Searching crystals of the WC type for a target Fermi velocity

Goal: among 10 crystals of the WC type, one with a Fermi velocity of 6.222 ×10⁵ m/s, within 0.200 ×10⁵ m/s. Candidates run one by one with LDA in Quantum ESPRESSO. Before these runs, each structure was relaxed with PBE.

The candidates, with mean atomic mass as already known:

```
candidate  mean atomic mass (u)
AlW                         105
TiAl                         37
MoC                          54
MoN                          55
TiIn                         81
WN                           99
NbAl                         60
HfAl                        103
CuAu                        130
TaAl                        104
```

Among crystals of the WC type, a higher mean atomic mass has mostly gone with a higher Fermi velocity in earlier results. The choice follows this.

First candidate: NbAl, Fermi velocity 4.711 ×10⁵ m/s. The value lies below the target, and a candidate with a higher mean atomic mass is taken: TiIn (81 u), which gives 2.414 ×10⁵ m/s. With TiIn the result moved away from the target. So mean atomic mass is not all that counts, and the search continues. With the result below the target, AlW is chosen for its higher mean atomic mass of 105 u. It gives 6.219 ×10⁵ m/s. This is the crystal sought, found after three runs.